The task is to find the biaxial strain in the (110) plane at which Cs3Sb (Fm-3m) has a density of 4.156 g/cm³, allowing a deviation of 0.009 g/cm³. To do so, we perform calculations with PBE in VASP. The calculations can be carried out only at the following settings: 0, +0.8, +1.6 and +2.4 %.

To begin with, we try 0 %, and the result is 4.231 g/cm³. The value so far is too high. We know that stretching a crystal usually lowers its density, so the next setting to try is +1.6 %. It gives 4.136 g/cm³. The target lies between the results at 0 % and +1.6 %, so we next try +0.8 %, which lies between them. It gives 4.183 g/cm³. The results for +0.8 % and +1.6 % bracket the target of 4.156 g/cm³, and there is no setting between them. Neither result lies within the tolerance. The best we can report is +1.6 %, which gives 4.136 g/cm³, together with a linear estimate of about +1.26 % for the setting that would meet the target.

For reference, every run from the preceding steps is collected in the following table, in the order of execution.

| strain (%) | density (g/cm³) |
|---|---|
| 0 | 4.231 |
| 1.6 | 4.136 |
| 0.8 | 4.183 |